The mean nearest-neighbour distance of SiGe (Cm) depends on the pressure, and the task is to find the setting at which it equals 2.353 Å within 0.001 Å. All calculations use LDA in VASP. It should be kept in mind that the runs are restricted to the settings 0, 1, 2 and 3 GPa.

Starting at 0 GPa, the calculation returns 2.370 Å.

So far the value is too high. Since pressure usually brings the atoms closer together, the next setting should lie on the side that corrects this, and 2 GPa was chosen. It gave 2.353 Å.

This is within the tolerance, and the search ends here after two runs.